For TaNbS4 (P-6m2), the biaxial strain in the (0001) plane is sought at which the density of states near the Fermi level comes to 0.917 states/eV per atom (within 0.004 states/eV per atom). The runs use rVV10 in Quantum ESPRESSO. The accessible settings are limited to 0, +0.8, +1.6 and +2.4 %.

The search starts at 0 %, which gives 0.859 states/eV per atom. The value from the first run, taken at an end of the range, is too low. This leaves the settings on one side only, and +0.8 % comes next, giving 0.884 states/eV per atom.

Drawing a straight line through the last two results puts the target near +1.86 %. The run at +1.6 %, the nearest setting, gives 0.914 states/eV per atom. The result is close enough to 0.917 states/eV per atom, and the search is complete after three runs.

All runs described above, in the order they were made:

```
strain (%)	DOS within 0.2 eV of the Fermi level (states/eV per atom)
0	0.859
0.8	0.884
1.6	0.914
```